This search looks for the strain along [1-100] under uniaxial stress giving SiGe2Sn (P3m1) a mean nearest-neighbour distance of 2.5117 Å, with a tolerance of 0.0004 Å. Each run is a PBE calculation in VASP. Runs can only be done at 0, +1.2, +2.4 and +3.6 %. Nothing in between is available.

First run at 0 %: 2.5029 Å. +2.4 % was chosen next because stretching a crystal usually moves its atoms apart and the last value was too low. It comes out at 2.5087 Å. Drawing a straight line through the last two points puts the target near +3.6 %. We run the nearest available setting, +3.6 %, and get 2.5118 Å. This meets the target of 2.5117 Å to within the tolerance, and the search ends.